The task is to determine the biaxial strain in the (010) plane that brings the mean nearest-neighbour distance of Si6GeSn (Cm) to 2.4418 Å within 0.0020 Å. All runs use GFN1-xTB in tblite 0.8.0. The set of permitted settings is -0.8, 0, +0.8 and +1.6 %. Runs outside this set are not possible.

A first calculation at 0 % returns 2.4295 Å. Stretching a crystal usually moves its atoms apart. With the value too low, this points to +1.6 % as the next setting. Result: 2.4464 Å. A straight line through the last two runs reaches the target at about +1.16 %. The nearest available setting is +0.8 %, which gives 2.4388 Å. The results for the adjacent settings +0.8 % and +1.6 % enclose 2.4418 Å, yet each lies outside the tolerance. The closest result belongs to +0.8 % and amounts to 2.4388 Å. Joining the two results by a straight line gives an estimate of about +1.12 % for the target.